This search aimed to find the biaxial strain in the (001) plane that brings the band gap of BaSrZr2O6 (Amm2) to 2.70 eV, within 0.02 eV. All runs used LDA in SIESTA. We did not relax the structures again. They had been relaxed earlier with PBEsol. Calculations could be set up at 0, +1.2, +2.4 and +3.6 % and at no other settings.

We started at +2.4 %, which gave 2.85 eV.

The value was above the target. Since the direction was not yet known, we tried 0 % next and got 3.13 eV.

A linear estimate from the last two runs gave about +3.7 %. At +3.6 %, the nearest available setting, the result was 2.69 eV.

The search ended at +3.6 %, where the value of 2.69 eV met the target.

The table below lists every run in the order it was carried out.

| strain (%) | band gap (eV) |
|---|---|
| 2.4 | 2.85 |
| 0 | 3.13 |
| 3.6 | 2.69 |